Search among films that contain copper for a target net spin moment per atom

A net spin moment per atom of 0.46 μB, to within 0.02 μB, is the aim of a search among 8 films that contain copper. Candidates are calculated one at a time with LDA in VASP 6.6.1. Prior to these calculations, the structures had been relaxed with PBEsol.

Values of the density of states near the Fermi level, obtained in earlier calculations, are given for each candidate in the following table.

| candidate | crystal structure | film | DOS within 0.2 eV of the Fermi level (states/eV per atom) |
|---|---|---|---|
| CoCuAg2(110) | P4mm | 7.7 Å | 0.86 |
| AlCoCu(110) | half-Heusler | 9.7 Å | 0.82 |
| NiCu(110) | P4/mmm | 3.5 Å | 1.85 |
| CoCu2(001) | I4/mmm | 5.5 Å | 0.95 |
| Ni3Cu2O5(001) | – | 10 Å, Cu at the surface | 0.74 |
| CoCu(11-20) | R-3m | 8.6 Å | 1.12 |
| Al2CoCu(110) | P4/mmm | 8.1 Å | 0.56 |
| AlCoCuW(110) | P4mm | 7.9 Å | 0.88 |

The choice is guided by earlier results for films that contain copper, in which those with a higher density of states near the Fermi level mostly have a larger net spin moment per atom.

A net spin moment per atom of 0.04 μB is obtained for the first candidate, AlCoCu(110). The result falls short of the target, and a candidate with a higher density of states near the Fermi level is therefore chosen, namely CoCu(11-20) (1.12 states/eV per atom). It yields 0.78 μB. A density of states near the Fermi level of about 0.99 states/eV per atom is estimated for the target by a straight line through the last two points. CoCu2(001), with 0.95 states/eV per atom, comes nearest and yields 0.47 μB. The target is met by this crystal, so no further candidates are examined.